## Adjusting share of Sn replaced by Ge to reach a target transverse speed of sound in SiSn (zinc blende)

The aim is to find the share of Sn replaced by Ge that brings the transverse speed of sound of SiSn (zinc blende) to 2.93 km/s, to within 0.05 km/s. Each run is a calculation with PBEsol in VASP 6.6.1. Calculations are available only at 0, 25, 50, 75 and 100 %.

The search begins at 25 %, which gives 3.05 km/s. Too high so far. A second run at 0 % is needed to see which way to go, and it gives 2.91 km/s. Since the value is now within the tolerance, no further runs are needed. The search took two runs in all. Between the runs, a value of exactly 2.93 km/s would lie at roughly 3.6 %.